We have 12 crystals of space group R-3, and we want to find one with a density of 4.1 g/cm³, within 0.1 g/cm³. The density is calculated with PET-OMAD-S in UPET, one candidate at a time. For each candidate, the mean atomic mass is already available. The table below lists it.

```
candidate  mean atomic mass (u)
ScNbS3                       47
ZrTiTa12                    165
CdGeO3                       47
ScNbTe3                     104
LiBi6Se8                    126
ScNbSe3                      75
TlSbO3                       75
AlInTe3                     105
Ba2ScTaS6                    69
AgSbO3                       56
LiTaF6                       38
Li2NbBiO6                    41
```

When we choose among the candidates, a pattern from earlier results helps. In crystals of space group R-3, those with a higher mean atomic mass mostly also have a higher density. To begin, we calculate Li2NbBiO6 and obtain a density of 6.1 g/cm³. To bring the value down, a crystal with a lower mean atomic mass is needed. LiTaF6, with a mean atomic mass of 38 u, gives 4.1 g/cm³. Because this result is within the tolerance, this crystal is the one we were looking for.